### A search among crystals that contain antimony for a target volume per atom

Among 11 crystals that contain antimony, one with a volume per atom of 11.1 Å³ within 0.3 Å³ is sought. Candidates are calculated one after the other with PBEsol using VASP 6.6.1. Each candidate is listed below together with its mean atomic mass, which is already known.

```
candidate           mean atomic mass (u)
BaBe2Sb2 (I4/mmm)                  79.77
Ga2In2SbP3 (Amm2)                  72.97
AlGa7Sb8 (P-4m2)                   93.07
AlGa3Sb4 (R3m)                     90.40
Ga2Sb2As3P (Cm)                    79.84
CuAgSb2S4 (Pmn2_1)                 67.90
Mg2SbCl (P3m1)                     51.45
NiSbO3 (P4mm)                      45.69
Ga4Sb2AsP (I-42m)                  78.54
GaSb (wurtzite)                    95.74
Ga6Sb3AsP2 (Pm)                    76.71
```

Earlier results for crystals that contain antimony show that those with a higher mean atomic mass mostly also have a larger volume per atom. This tendency guides the choice of candidates here. The calculation for Mg2SbCl, taken first, gives 26.9 Å³. To lower the result, a candidate with a lower mean atomic mass is selected, namely NiSbO3 (45.69 u). It yields 11.0 Å³. With this result, the crystal sought has been found, the target of 11.1 Å³ having been met after two runs.